The aim was to find which of 13 crystals of space group R3 had an effective hole mass of 0.63 mₑ, within 0.10 mₑ. The effective hole mass was calculated for one candidate at a time with r2SCAN in the unnamed code.

Earlier calculations had already given the minimum direct gap for every candidate. These values are shown in the table.

```
candidate   minimum direct gap (eV)
Li2TaAsO6                     3.939
Si11Ge                        1.240
La2ScAlO6                     4.613
Ga5InN6                       1.776
Mg2SiGeSe6                    0.842
Si13Ge                        1.670
LuGa3O6                       3.766
LiTa2HO6                      4.190
LiV2HO6                       2.690
Mg6Se5S                       3.424
ZrTiZn2O6                     3.632
Ga7As6P                       1.155
ScGa5N6                       2.636
```

Earlier data on crystals of space group R3 linked a larger minimum direct gap with a larger effective hole mass in most cases. This relation, limited to crystals of space group R3, directed the search.

The first calculation, for Ga7As6P, returned 0.14 mₑ. Too low. A larger minimum direct gap was sought, and Ga5InN6, at 1.776 eV, gave 0.42 mₑ. From the last two points, a straight line gave about 2.242 eV for the minimum direct gap at the target. ScGa5N6, with 2.636 eV, was nearest among those left and gave 0.56 mₑ. With this result inside the tolerance, the crystal was identified and no further candidates were examined. The search used three runs.